### GaAlN2 (P3m1): band gap controlled by share of Ga replaced by B

The aim was to find the share of Ga replaced by B for which the band gap of GaAlN2 (P3m1) equals 3.38 eV within 0.07 eV. All runs used PBE in CP2K 2026.2. Prior to these calculations, the geometries were relaxed with PBEsol. Calculations are available only at the following settings: 0, 33.3, 66.7 and 100 %.

We began at 66.7 %, which yields 3.88 eV. This lies above the target. A second run at 0 %, needed to determine the direction of change, yields 2.85 eV. A straight line through the last two runs reaches the target at about 34 %. The nearest available setting, 33.3 %, gives 3.39 eV. The result is within the tolerance, so no further runs were required.

The calculations described above are listed in the following table in the order in which they were performed.

\begin{tabular}{lr}
\hline
share replaced (\%) & band gap (eV) \\
\hline
66.7 & 3.88 \\
0 & 2.85 \\
33.3 & 3.39 \\
\hline
\end{tabular}